At which biaxial strain in the (10-10) plane does the mean nearest-neighbour distance of GaB4N5 (R3m) come to 1.584 Å, within 0.002 Å? I tried to answer this with PET-OMat-S calculations in UPET. I could only run the calculations at -1, 0, +1 and +2 %, so the answer has to come from those settings.

I started at 0 % and got 1.575 Å.

So far the value was too low. It is well established that stretching a crystal usually moves its atoms apart, so the next setting to try was +2 %, and it gave 1.596 Å.

The linear estimate from the last two runs is about +0.9 %. The nearest setting I can use is +1 %, which gives 1.585 Å.

This falls within the tolerance, and I stopped there.